The runs below search 14 crystals of space group P4/mmm that contain sulfur for one whose maximum zone-centre phonon frequency without LO shift is 292.34 cm⁻¹, allowing 10.00 cm⁻¹ either way. Each run covers one candidate and uses SevenNet-l3i5 in SevenNet. Earlier calculations give the bulk modulus for every candidate, as shown in the following table.

| candidate | bulk modulus (GPa) |
|---|---|
| BaCaW2S6 | 96 |
| LaVSO2 | 154 |
| RbLaHf2S6 | 79 |
| Hg4Te2SeS | 50 |
| GaInS2 | 58 |
| SnPb3Te3S | 39 |
| GePbSeS | 56 |
| Ca2ZnCdS4 | 62 |
| CdPbSeS | 57 |
| LaFeSO2 | 105 |
| RbLaZr2S6 | 76 |
| GeSnS2 | 60 |
| CaYAsS | 62 |
| CaHfSO2 | 113 |

Within crystals of space group P4/mmm that contain sulfur, previous results show a link between the two properties: a higher bulk modulus mostly means a higher maximum zone-centre phonon frequency without LO shift. The next candidate is chosen with this in mind. First, LaFeSO2 is calculated. Its maximum zone-centre phonon frequency without LO shift is 462.70 cm⁻¹. That is above the target. The next candidate therefore has a lower bulk modulus: Ca2ZnCdS4, at 62 GPa, which gives 290.17 cm⁻¹. With this result the search is complete. It took two runs in total.